To find a crystal among 12 crystals that contain scandium with a minimum direct gap of 1.2 eV to within 0.1 eV, sequential mBEEF calculations were carried out in VASP. Earlier calculations had provided the mean nearest-neighbour distance for every candidate, as summarised in the following table.

```
candidate     structure  mean nearest-neighbour distance (Å)
ScAgO2             R-3m                                 2.09
ScPdSb     half-Heusler                                 2.74
LuScIn2N4          P2/m                                 2.31
ScGaIn2N4           R3m                                 2.24
LaScSe3            Pnma                                 2.75
ScAlIn2N4           R3m                                 2.21
LaYSc2O6         P4/mmm                                 2.18
ScPdP      half-Heusler                                 2.59
MgSc2HfO6            R3                                 2.05
ScIn3N4           P-43m                                 2.14
ScAlIn2N4          P2/m                                 2.19
ScVO4            I4_1/a                                 1.81
```

For crystals that contain scandium, earlier results indicated that the minimum direct gap was mostly smaller when the mean nearest-neighbour distance was larger. The choice of candidates followed this trend.

First, 1.4 eV was obtained for ScIn3N4. To lower the result, we selected ScAlIn2N4 (P2/m), whose mean nearest-neighbour distance of 2.19 Å was larger, and obtained 1.8 eV. The result for ScAlIn2N4 (P2/m) moved away from the target, contrary to the rule of thumb, so the mean nearest-neighbour distance did not determine the outcome alone. The search continued. Since the value exceeded the target, the next candidate was chosen with a larger mean nearest-neighbour distance. The calculation for LuScIn2N4 (2.31 Å) yielded 2.5 eV. The value for LuScIn2N4 did not follow the rule of thumb and lay further from the target. The mean nearest-neighbour distance alone thus did not decide the outcome, and the search proceeded. Since the value exceeded the target, the next candidate was chosen with a larger mean nearest-neighbour distance. The calculation for ScPdP (2.59 Å) yielded 1.2 eV. This crystal was therefore identified as the one sought, and the search ended after four runs.